**Finding a target ionisation energy among films that contain lanthanum**

The task was to find a crystal with an ionisation energy of 3.356 eV, within 0.100 eV, among 9 films that contain lanthanum. Calculations used r2SCAN+rVV10 in VASP, one crystal after another. The crystal structures had been relaxed with PBEsol before these calculations. Earlier work had computed the band gap for all candidates. The values follow.

| candidate | crystal structure | film | band gap (eV) |
|---|---|---|---|
| LaTeF(100) | P4/nmm | 10.6 Å | 1.57 |
| La2O3(10-11) | P-3m1 | 8.9 Å | 1.54 |
| LaTaO4(001) | P2_1/c | 3.8 Å | 4.73 |
| NaLaO2(001) | I4_1/amd | 14.2 Å | 2.45 |
| LaB6(111) | Pm-3m | 4.8 Å | 0.33 |
| BaLaHfBiO6(001) | – | 9 Å, Bi at the surface | 3.16 |
| BaLa2HfO6(001) | – | 9 Å, La at the surface | 3.36 |
| BaLaScHfO6(001) | – | 9 Å, Sc at the surface | 4.09 |
| BaLaYHfO6(001) | – | 9 Å, Y at the surface | 3.74 |

The choice followed earlier results for films that contain lanthanum. In these, the ionisation energy was mostly higher where the band gap was larger.

A first calculation on BaLaYHfO6(001) gave an ionisation energy of 5.005 eV.

The result was above the target. We chose La2O3(10-11), whose band gap was smaller at 1.54 eV. It gave 2.363 eV.

The linear estimate gave a band gap of about 2.37 eV. NaLaO2(001), at 2.45 eV, was the nearest candidate left. Its result was 3.353 eV.

This crystal met the target of 3.356 eV. The search ended.